Which of 13 films with (010) faces that contain silicon has a work function of 4.54 eV, within 0.04 eV? We calculated the work function with PBE in the unnamed plane-wave code, one candidate at a time. Earlier calculations give the mean nearest-neighbour distance of every candidate. These values are listed below.

| candidate | crystal structure | film | mean nearest-neighbour distance (Å) |
|---|---|---|---|
| Ni3PdSi4(010) | P2_1/m | 5.1 Å | 2.27 |
| TiPtSi(010) | Pnma | 9.5 Å | 2.47 |
| Si5GeC2(010) | Cm | 7.1 Å | 1.89 |
| Ti5Al2Si3(010) | – | 9 Å, Al at the surface | 2.51 |
| WMoSi3Ge(010) | Amm2 | 6.9 Å | 2.55 |
| Si3Ge4Sn2C(010) | Cm | 7.8 Å | 2.26 |
| PtSi(010) | Pnma | 3.6 Å | 2.45 |
| WMoSi2Ge2(010) | Amm2 | 9.3 Å | 2.56 |
| TiSi(010) | Cmmm | 4.2 Å | 2.63 |
| ScNbSi2(010) | Pmc2_1 | 15.6 Å | 2.54 |
| Zr3PtRuW2Si2(010) | – | 12 Å, Pt at the surface | 2.59 |
| GdScSi2(010) | Amm2 | 12.5 Å | 2.65 |
| Zr3RuW2Si3(010) | – | 12 Å, Si at the surface | 2.60 |

For films with (010) faces that contain silicon, earlier results show that the work function is mostly smaller where the mean nearest-neighbour distance is larger. The search made use of this.

The first calculation, for ScNbSi2(010), gives 3.72 eV. The value is too low. The next candidate, Si3Ge4Sn2C(010), has a smaller mean nearest-neighbour distance of 2.26 Å and gives 4.52 eV. Its value matches 4.54 eV within the tolerance, so this crystal is the one we looked for.